# Adjusting the volume per atom of LuZn (CsCl type) by varying the biaxial strain in the (001) plane

Here the aim is to adjust the biaxial strain in the (001) plane until the volume per atom of LuZn (CsCl type) comes within 0.030 Å³ of 20.476 Å³. Each run is a calculation with r2SCAN in VASP. The available settings are limited to -2.4, -1.6, -0.8 and 0 %, and the answer must be sought among these.

Our starting point is 0 %, which gives 20.833 Å³. The value so far is too high. We know that stretching a crystal usually gives it more volume, so the next setting to try is −0.8 %. It gives 20.684 Å³. A straight line through the last two results reaches the target at about −1.92 %. The nearest available setting is −1.6 %, which gives 20.473 Å³. This lies within the tolerance, and we stop the search at this point.

All of the calculations described above are gathered below, listed in the order in which they were made.

```
strain (%)  volume per atom (Å³)
0                         20.833
−0.8                      20.684
−1.6                      20.473
```